This example shows how to search 14 crystals that contain zinc for an effective hole mass of 2.39 mₑ, to within 0.09 mₑ, by calculating the effective hole mass of one candidate at a time with WC in FLEUR MaX-R8.1. These calculations start from crystal structures that had been relaxed with another method, namely PBEsol.

Earlier calculations give the band gap for every candidate, as shown here.

```
candidate     structure  band gap (eV)
CaZnSe2            P3m1           1.26
MgZnSe2            P3m1           1.55
MgZnGa4O8         F-43m           2.81
ZnTe        zinc blende           1.20
Cs4ZnCl6          Im-3m           4.04
ZnS         zinc blende           2.05
ZnS            wurtzite           2.12
ZnO         zinc blende           0.61
ZnSe        zinc blende           1.21
ZnAl2SnN4            Pm           0.78
Zn2Cd2SeS3         P3m1           0.68
MgZnSe2           P-4m2           1.71
MgZn5O6              Cm           1.06
ZnCdTeSe           Pmm2           0.49
```

Among crystals that contain zinc, a larger band gap has mostly gone with a larger effective hole mass in earlier results, and this helps us decide what to try next.

The search starts with Zn2Cd2SeS3, for which we obtain 0.31 mₑ.

The result is below the target, so the next candidate should have a larger band gap. We choose MgZnGa4O8, with 2.81 eV, and get 2.35 mₑ.

This lies within the tolerance, so we have found our crystal after two runs.